**The biaxial strain in the (100) plane required for a prescribed mean nearest-neighbour distance in Si10GeSn (Cm)**

This search targets a mean nearest-neighbour distance of 2.3266 Å (within 0.0020 Å) for Si10GeSn (Cm) by varying the biaxial strain in the (100) plane. All runs use r2SCAN in VASP. Only the settings -3, -2, -1 and 0 % could be computed, so the answer has to be chosen from among them.

A first calculation at 0 % results in 2.3724 Å. At this point my result was too high. It is known that stretching a crystal usually moves its atoms apart, so the next setting I chose was -1 %, and it yielded 2.3573 Å. From a linear estimate based on the last two runs, I expect the target near -3.0 %. I run the closest available setting, -3 %, and obtain 2.3278 Å. This is close enough to 2.3266 Å to meet the tolerance, and I stopped there.